The aim is to find the pressure at which the volume per atom of Co2NiSi6 (Immm) equals 12.6 Å³ to within 0.1 Å³. I use PBE calculations carried out with VASP 6.6.1. Only the settings 0, 5, 10, 15 and 20 GPa could be computed, so the answer has to be chosen from among them.

At 0 GPa, the first calculation yields 12.9 Å³. At this point my result was too high. It is known that pressure lowers the volume per atom, so the next setting I chose was 10 GPa, and it yielded 12.3 Å³. From a linear estimate based on the last two runs, I expect the target near 5.0 GPa. I run the closest available setting, 5 GPa, and obtain 12.6 Å³. The result agrees with 12.6 Å³ within the tolerance, which concluded the search. In total I made three runs.

For completeness, I list every run in the sequence in which it was carried out.

| pressure (GPa) | volume per atom (Å³) |
|---|---|
| 0 | 12.9 |
| 10 | 12.3 |
| 5 | 12.6 |